A crystal with the wanted band gap among crystals of space group P1 that contain nitrogen

Using CP2K 2026.2 with PBE, candidates among 8 crystals of space group P1 that contain nitrogen are calculated one by one until one has a band gap of 0.8 eV, within 0.1 eV. The table below gives the formation energy of the candidates as found in earlier calculations.

```
candidate     formation energy (eV/atom)
Ti2SiGeN4O2                       -1.429
ZrTiSi2N4O2                       -1.738
YGa9In2N12                        -0.383
HfSi4PbN8                         -0.630
Y2Ga9InN12                        -0.501
Si3GeSeN4O                        -0.966
AlGa2In3N6                        -0.298
Zn4Si2GeSnN8                      -0.380
```

Guide for the choice: in earlier results for crystals of space group P1 that contain nitrogen, a higher formation energy mostly comes with a smaller band gap.

1. For Zn4Si2GeSnN8, taken first, the band gap is 1.9 eV.
2. Since the value is too high, a crystal with a higher formation energy is chosen next. This is AlGa2In3N6, with -0.298 eV/atom, and it gives 0.8 eV.

That matches. Search done after two runs.